**Share of P replaced by As required for a given lattice parameter a of LaP (rock salt)**

The objective is a lattice parameter a of 6.108 Å for LaP (rock salt), to within 0.007 Å, by adjusting the share of P replaced by As. Each run is a PBEsol calculation in Quantum ESPRESSO 7.5. Calculations are available only at the following settings: 0, 25, 50, 75 and 100 %.

A first calculation at 0 % yields 5.978 Å. With the first run at the limit of the range giving too low a value, the remaining settings all lie on one side of it. Of these, 50 % is taken next. The result is 6.047 Å. Drawing a straight line through the two most recent results gives an estimate of about 94 %. At 100 %, the nearest setting available, the value is 6.113 Å. The result agrees with the target of 6.108 Å within the tolerance, so no further runs are needed.